Tuning the change in volume per atom of B5As3N2 (Imm2) by pressure

I now ask what pressure brings the change in volume per atom of B5As3N2 (Imm2) to -2.0 %, allowing a tolerance of 0.3 %. To find out, I carried out a series of PBE calculations in GPAW 26.7.0. The available data are limited to the settings 4, 8, 12 and 16 GPa.

A first calculation at 16 GPa yields -7.4 %. I began at one end of the range of settings, and the result there was too low. All remaining candidates lie on the opposite side, so the second run uses 8 GPa. It gives -4.0 %. Drawing a straight line through the two most recent points, I expect the target at about 3.3 GPa. The nearest setting I can use is 4 GPa, giving -2.1 %. That is close enough to -2.0 %, and the search is complete.